At which biaxial strain in the (001) plane does ZrHfTiGeO8 (I-4) have a band gap of 5.402 eV? Tolerance 0.010 eV. Runs use GLLB-SC in GPAW. Before these runs, all structures were relaxed with r2SCAN. The available settings are 0, +0.8, +1.6 and +2.4 %. Nothing in between can be run.

First run at 0 %: 5.557 eV.
Too high at the first run, which sat at the edge of the settings. So we can only go one way. The next run uses +1.6 %. Result: 5.409 eV.
This is within the tolerance of the target. The search ends.